**Tuning the mean nearest-neighbour distance of InN (rock salt) by pressure**

At what pressure does the mean nearest-neighbour distance of InN (rock salt) reach 2.2981 Å, within 0.0020 Å? To be settled by TPSS calculations in VASP 6.6.1. We are restricted to 0, 3, 6 and 12 GPa. Any other setting cannot be run.

At 6 GPa the result is 2.3184 Å.

The result is too high, and pressure usually brings the atoms closer together. Moved to 12 GPa accordingly, which gives 2.2968 Å. That meets the target of 2.2981 Å within tolerance. No further runs needed.